## Searching over the share of As replaced by N for a chosen Young's modulus of AlAs (zinc blende)

Here the goal is a Young's modulus of 184.13 GPa for AlAs (zinc blende), within 10.00 GPa, and the setting to vary is share of As replaced by N. All runs use PBEsol in VASP 6.6.1. Keep in mind that calculations could only be done for 0, 25, 75 and 100 %.

Starting at 100 %, the result is 299.83 GPa. With the first run at the end of the range already too high, the search could only move one way. Running 75 % gave 178.51 GPa.

That matches 184.13 GPa within tolerance, so the search is done. Exactly 184.13 GPa would fall at about 76.2 %, interpolated between the runs.